Calculations with MACE-MPA-0 in MACE, made for one candidate at a time, are used to identify which of 11 crystals of space group R3m that contain nitrogen has an elastic constant C12 of 63.3 GPa, within 4.0 GPa.

Known from earlier calculations, the formation energy of the candidates is as follows.

| candidate | formation energy (eV/atom) |
|---|---|
| AlGaIn5N7 | -0.171 |
| Zr2Hf2C3N | -1.194 |
| Zr2Hf2N3 | -1.517 |
| Ti2Nb2VN5 | -1.304 |
| HfAlCN | -0.873 |
| In5As4N | -0.064 |
| Hf2Ti2N3 | -1.545 |
| Hf4TiCN4 | -1.660 |
| AlIn3SbN3 | 0.018 |
| Al4Sb2AsN | -0.189 |
| Zr4HfCN4 | -1.617 |

Guided by earlier results for crystals of space group R3m that contain nitrogen, in which a higher formation energy mostly came with a lower elastic constant C12, the search picks its candidates accordingly.

1. The search starts with Ti2Nb2VN5, whose elastic constant C12 is found to be 167.2 GPa.
2. This is too high, so a crystal with a higher formation energy comes next: In5As4N, whose formation energy is -0.064 eV/atom. It gives 47.9 GPa.
3. Joining the last two results by a straight line gives a formation energy of roughly -0.224 eV/atom for the target. With a formation energy of -0.189 eV/atom, Al4Sb2AsN is the closest of those left, and its result is 96.9 GPa.
4. According to a linear estimate from the last two results, the target corresponds to a formation energy of about -0.103 eV/atom. The nearest remaining candidate is AlGaIn5N7, at -0.171 eV/atom, which yields 83.3 GPa.

The search ended without a match. Based on the results gathered and the rule that guided the search, the wanted crystal was expected to have a formation energy between -0.171 eV/atom and -0.064 eV/atom, yet none of the untried candidates fell within that range. The closest result was that of In5As4N, at 47.9 GPa.